To find out at which share of P replaced by As the density of AlP (wurtzite) equals 3.372 g/cm³ within 0.060 g/cm³, a series of PBE runs was made in the unnamed plane-wave code. The available runs cover 0, 16.7, 66.7, 83.3 and 100 %, and nothing in between or beyond.

We start at 16.7 %, which gives 2.546 g/cm³. This is too low. A single run can't tell us which way to move, so the next run is at 83.3 %, giving 3.410 g/cm³. That counts as a match for the target, and the search ends here after two runs.